**Selecting from films that contain oxygen by electron affinity**

Among 11 films that contain oxygen, we look for an electron affinity of 3.46 eV, to within 0.10 eV, running PBEsol in VASP 6.6.1 for one candidate after another. Before the calculations, each structure was relaxed with PBE. Earlier calculations give the band gap of each candidate:

```
candidate,crystal structure,film,band gap (eV)
LiAlO2(11-20),R-3m,5.7 Å,3.511
TiO2(010),Pnma,7.5 Å,3.185
NaAlO2(010),Pna2_1,3.5 Å,2.583
CaTiTeO2(11-20),P3m1,5.5 Å,0.773
HfSiO4(110),F-43m,8.7 Å,0.784
YBiO3(11-20),P3m1,7.5 Å,2.652
ZnO(10-10),wurtzite,8.5 Å,0.982
MgTi2O5(001),Cmcm,15.2 Å,2.098
K2Si2Pb2O7(10-10),P-3,14.9 Å,3.070
CeO2(001),I4_1/amd,5.9 Å,1.306
TaNO(001),P2_1/c,5.2 Å,1.788
```

Guiding the choice is a trend from earlier results for films that contain oxygen: those with a larger band gap mostly have a smaller electron affinity. First up: NaAlO2(010), with an electron affinity of 2.78 eV. Too low. Turning to a smaller band gap, the next candidate is TaNO(001) (1.788 eV), which gives 4.69 eV. From the last two results, a straight line points to a band gap near 2.300 eV. Running MgTi2O5(001), at 2.098 eV, gives 4.06 eV. Outcome: no crystal found. The results and the guiding rule point to a band gap between 2.098 eV and 2.583 eV for the wanted crystal, with 3.46 eV as the aim, yet no untried candidate lies in that interval. Runs made: three runs. Closest result: 4.06 eV, for MgTi2O5(001).